Finding the thickness of a film with (11-20) faces at which MgO (wurtzite) reaches a target band gap

At what thickness of a film with (11-20) faces is the band gap of MgO (wurtzite) 4.717 eV, to within 0.008 eV? We find out with HSE06 calculations in VASP. A prior relaxation with r2SCAN supplies the structures used here. Runs are possible only at 6.6, 9.9, 13.2 and 16.5 Å.

The first run, at 13.2 Å, gives 4.695 eV. The result falls short of the target. With one run the direction is unknown, so the next run uses 6.6 Å, which gives 4.559 eV. Moving this way takes us away from the target. At 16.5 Å, on the opposite side, we get 4.718 eV. This meets the target of 4.717 eV within the tolerance, and the search stops.